The runs below search 10 crystals that contain germanium for one whose shear modulus is 48 GPa, allowing 2 GPa either way. Each run covers one candidate and uses LDA in VASP 6.6.1.

Earlier calculations give the formation energy for every candidate, as shown in the following table.

| candidate | formation energy (eV/atom) |
|---|---|
| GeSn (zinc blende) | 0.03 |
| ZrHfSiGeO8 (I-4m2) | -3.29 |
| AlNi4Ge3 (Im-3m) | -0.27 |
| MgZnGe2O6 (R3) | -2.26 |
| GeSn (wurtzite) | 0.04 |
| MgZnGe2As4 (I-4) | -0.17 |
| TiTaGe2 (Amm2) | -0.36 |
| LiAlGe (half-Heusler) | -0.34 |
| Mg8SiGe3 (Pm-3m) | -0.28 |
| Cd2Ge (antifluorite) | 0.11 |

Among crystals that contain germanium, earlier results suggest that the shear modulus mostly falls as the formation energy rises. The search uses this to choose the next candidate. First, MgZnGe2As4 is calculated. Its shear modulus is 32 GPa. That is below the target. The next candidate therefore has a lower formation energy: TiTaGe2, at -0.36 eV/atom, which gives 47 GPa. This crystal meets the target of 48 GPa, which ends the search.